Search over pressure for ThBi2 (P4/nmm). Goal: maximum zone-centre phonon frequency without LO shift 131.3 cm⁻¹ ± 0.7 cm⁻¹. Each run uses PBEsol in the unnamed code. Runs are available only at 0, 1, 2 and 4 GPa.

Run 1 at 0 GPa yields 118.0 cm⁻¹.
The first run used the setting at one end of the range, and its value came out too low. That leaves only the settings on one side, so 1 GPa is tried next. It gives 121.5 cm⁻¹.
The last two runs, joined by a straight line, put the target near 3.8 GPa. The run at 4 GPa, the closest setting available, gives 131.0 cm⁻¹.
This is within tolerance. The search ends.

All runs described above are listed below in the order performed.

| pressure (GPa) | max. phonon at Γ, no LO shift (cm⁻¹) |
|---|---|
| 0 | 118.0 |
| 1 | 121.5 |
| 4 | 131.0 |